### Searching crystals that contain lead for a target maximum zone-centre phonon frequency without LO shift

Target: a maximum zone-centre phonon frequency without LO shift of 696.7 cm⁻¹ ± 20.0 cm⁻¹, sought among 12 crystals that contain lead. Each candidate is a separate PBEsol calculation in the unnamed code. For each candidate, the bulk modulus is already known from earlier calculations and is given here.

```
candidate    structure  bulk modulus (GPa)
TiRuPb2O6       P4/mmm              197.68
Si5Pb3            Amm2               52.48
La2Al3Pb          Pmm2               63.73
CdCu2PbTeS3         Cm               61.79
Pb3TeSeS          P3m1               52.16
ZrTi2Pb3O9        Pmm2               98.61
CdPbSe2         P4/mmm               59.59
BaGe2PbO6       P4/mmm              169.44
LiPbN         P4_2/mmc               65.68
Ti3Pb2O8          C2/m               94.84
RbPbI3            Cmcm               15.76
ZnPbSeS         P4/mmm               63.00
```

Earlier results for crystals that contain lead show that those with a higher bulk modulus mostly have a higher maximum zone-centre phonon frequency without LO shift, and this guided the choice of candidates. A first calculation for Ti3Pb2O8 returns 661.5 cm⁻¹. To bring the value up, a candidate with a higher bulk modulus is needed. BaGe2PbO6, whose bulk modulus is 169.44 GPa, gives 615.6 cm⁻¹. The result for BaGe2PbO6 moved away from the target, against the rule of thumb, so bulk modulus does not decide the matter on its own. The search continues. As the result falls short of the target, the next candidate has a higher bulk modulus. TiRuPb2O6 (197.68 GPa) yields 683.1 cm⁻¹. The search ends with this crystal, whose result is within the tolerance.